We want to find, among 13 crystals of space group P3m1 that contain selenium, one with an effective hole mass of 0.567 mₑ (within 0.020 mₑ). Each candidate is calculated in turn using mBJ in VASP. The atomic positions and cell shapes were taken from a prior PBEsol relaxation.

The table below lists the minimum direct gap of each candidate, as known from earlier calculations.

| candidate | minimum direct gap (eV) |
|---|---|
| ZnHgSe2 | 1.01 |
| Cd2HgTe2Se | 0.76 |
| ZnSnTeSe | 1.59 |
| ZnBe3Se2S2 | 4.46 |
| Mg3ZnSe2S2 | 3.55 |
| Zn2BeSeS2 | 3.35 |
| CaZn2SeS2 | 3.30 |
| NaBiTeSe | 1.13 |
| Cd4TeSeS2 | 1.18 |
| ZnCd3Se2S2 | 2.12 |
| MgZn2SeS2 | 3.29 |
| MgBeSe2 | 3.82 |
| MgCdSe2 | 2.65 |

For crystals of space group P3m1 that contain selenium, earlier results show that those with a larger minimum direct gap mostly have a larger effective hole mass. That helps decide which candidate to try next.

First up is ZnHgSe2, and its effective hole mass is 0.321 mₑ. Too low, so the next choice is MgCdSe2, whose minimum direct gap is larger at 2.65 eV. The result is 0.557 mₑ. This crystal matches the target within tolerance, which ends the search.